**Matching a required change in volume per atom within a set of point defects in crystals that contain tungsten**

The task is to pick out, from 14 point defects in crystals that contain tungsten, a crystal whose change in volume per atom is 6.7 % within 0.3 %. Candidates are run one after another with PBEsol in SIESTA 5.4.2. Previously calculated distance to the site's neighbours per candidate:

```
candidate  crystal structure                      defect  mean distance to neighbours (Å)
TaW2Mo2N5              P-6m2                       20% C                             2.18
SrWO4                 I4_1/a                     12.5% N                             1.86
WSi2                  P6_222                    16.7% Sn                             2.72
W5Mo                    Cmmm                      20% Ta                             2.77
WMoO6                   P4mm                     4.17% N                             1.83
CaWO4                 I4_1/a  Ta-doped, cell of 24 atoms                             1.87
WO3                   P6/mmm  Cu-doped, cell of 24 atoms                             1.93
W                        bcc                    12.5% La                             2.80
W3MoO12                 Pmm2  Ta-doped, cell of 32 atoms                             1.93
HfNbWC3                 P3m1                     16.7% N                             2.27
W4MoN5                  Amm2                       10% S                             2.51
TlW6O18                 P6mm  Nb-doped, cell of 25 atoms                             1.98
TaWN2                   P3m1                      25% Mo                             2.07
WSnO5                 Pmc2_1  Al-doped, cell of 28 atoms                             1.93
```

For point defects in crystals that contain tungsten, a larger distance to the site's neighbours has mostly gone with a larger change in volume per atom in earlier results. This guides the choice here.

Began with TaWN2 with 25% Mo and got 0.4 %.

That is below the target. Moved to a larger distance to the site's neighbours with W with 12.5% La, at 2.80 Å. Result: 6.6 %.

Match found: this is the crystal that was looked for. Search closed.